Goal: an effective electron mass of 0.20 mₑ (tolerance 0.02 mₑ) among 8 crystals of space group P-6m2. Method: PBEsol in the unnamed plane-wave code, one candidate per run. The band gap of each candidate is known from earlier calculations and is listed below.

```
candidate  band gap (eV)
KSrCO3F            4.184
Pb6TeSe5           0.774
La2ScAlO6          3.226
YGaIn2O6           1.425
SiCO4              5.705
AlGaIn2S6          0.339
Mg2TeSe            1.135
ScAlGa2O6          2.567
```

I guide the choice by a trend seen in earlier results for crystals of space group P-6m2: those with a larger band gap mostly have a larger effective electron mass.

My first calculation was for Mg2TeSe. It gave 0.32 mₑ. The result is above the target. Next came AlGaIn2S6, with a smaller band gap of 0.339 eV, which gave 0.09 mₑ. From a straight line through the last two results, the target lies at a band gap of about 0.720 eV. The run for Pb6TeSe5, the nearest remaining candidate at 0.774 eV, gave 0.21 mₑ. That matches the target of 0.20 mₑ within the tolerance, so this is the crystal I was after.